Among 12 crystals of two elements, I searched for a basal-plane product of resistivity and mean free path of 11.4 ×10⁻¹⁶ Ω m² within 0.8 ×10⁻¹⁶ Ω m², running r2SCAN in the unnamed plane-wave code for one candidate at a time. Known volumes per atom from earlier calculations, per candidate:

| candidate | volume per atom (Å³) |
|---|---|
| GaAu (P4/nmm) | 17.57 |
| TaMo2 (P-3m1) | 16.31 |
| PtGe (wurtzite) | 18.08 |
| NiRu5 (P-6m2) | 13.09 |
| Al4Ag (I4/mmm) | 16.16 |
| Sc2C (CdI2 type) | 18.04 |
| Al3Os2 (I4/mmm) | 13.66 |
| TiGe (P6_3/mmc) | 21.38 |
| Hf2S (P6_3/mmc) | 19.38 |
| TiAl (I4_1/amd) | 16.22 |
| Ag3Pd (I4/mmm) | 16.60 |
| InPd5 (R32) | 15.63 |

Earlier results for crystals of two elements show that those with a larger volume per atom mostly have a larger basal-plane product of resistivity and mean free path. That guides the choice here.

Hf2S first: 23.8 ×10⁻¹⁶ Ω m².

The result is too high. Sc2C, whose volume per atom is 18.04 Å³ and so smaller, gives 15.0 ×10⁻¹⁶ Ω m².

Linear estimate from the last two points: volume per atom about 17.49 Å³. Nearest candidate left: GaAu at 17.57 Å³. Result: 11.9 ×10⁻¹⁶ Ω m².

This crystal meets the target within the tolerance. Total: three runs.